# Screening crystals that contain aluminium for a target formation energy

This search covers 11 crystals that contain aluminium. We seek a formation energy of -0.486 eV/atom within 0.010 eV/atom. Each candidate is calculated in turn with AM05 in ABINIT.

For each candidate, the known mean atomic mass is given below.

| candidate | structure | mean atomic mass (u) |
|---|---|---|
| NbAl5 | P6_322 | 37.97 |
| TiAl | WC type | 37.42 |
| AlW | WC type | 105.41 |
| Al3AsP2 | Imm2 | 36.30 |
| TiAl | R-3m | 37.42 |
| TiAl | P4/mmm | 37.42 |
| TaAl | WC type | 103.97 |
| Al5Mo | P6_322 | 38.48 |
| Al5As2P3 | I-4m2 | 37.77 |
| NbAl | WC type | 59.94 |
| TiAl | CsCl type | 37.42 |

In earlier results for crystals that contain aluminium, a higher formation energy mostly comes with a higher mean atomic mass. Candidates are chosen with this in mind. The first candidate is AlW. Its formation energy comes out at 0.020 eV/atom. Since the value is too high, we try Al3AsP2. Its mean atomic mass of 36.30 u is lower. The result is -0.487 eV/atom. The result is close enough to -0.486 eV/atom, so this is the crystal looked for.